Point defects in crystals that contain tin: finding a crystal by its maximum gap near the Fermi level

The question: which of 12 point defects in crystals that contain tin has a maximum gap near the Fermi level of 1.64 eV, within 0.06 eV? The maximum gap near the Fermi level is calculated with r2SCAN in VASP, for one candidate at a time.

Each candidate's distance to the site's neighbours is already known from earlier work. Here they are.

| candidate | crystal structure | defect | mean distance to neighbours (Å) |
|---|---|---|---|
| ZrHf2SnO8 | Pmmm | Nb-doped, cell of 24 atoms | 2.07 |
| ThPdSn | half-Heusler | 25% As | 2.94 |
| SiGe4SnN8 | Pm | 6.25% S | 2.32 |
| Mg2SnSe3 | Immm | Ga-doped, cell of 30 atoms | 2.85 |
| Zn2SiSnN4 | Pc | 25% Al | 1.89 |
| Si2Sn | I-4m2 | In-doped, cell of 30 atoms | 2.56 |
| CdCu2SnS4 | I-42m | Ga-doped, cell of 32 atoms | 2.30 |
| Si4Ge3Sn | Cm | Sb-doped, cell of 32 atoms | 2.61 |
| SnO2 | – | 4.17% P, sheet | 2.53 |
| SnC | zinc blende | Al-doped, cell of 32 atoms | 2.05 |
| Ge3Sn3N8 | C2 | Al-doped, cell of 28 atoms | 1.87 |
| ZnSnO3 | R-3 | Ga-doped, cell of 40 atoms | 2.06 |

Earlier work on point defects in crystals that contain tin helps here. In those crystals, the maximum gap near the Fermi level mostly falls as the distance to the site's neighbours rises. So we pick candidates accordingly. Start with Nb-doped ZrHf2SnO8. The calculated maximum gap near the Fermi level is 2.60 eV. Too high. The next candidate should have a larger distance to the site's neighbours. We take SnO2 with 4.17% P (2.53 Å), which gives 1.65 eV. That is the crystal we wanted. It took two runs.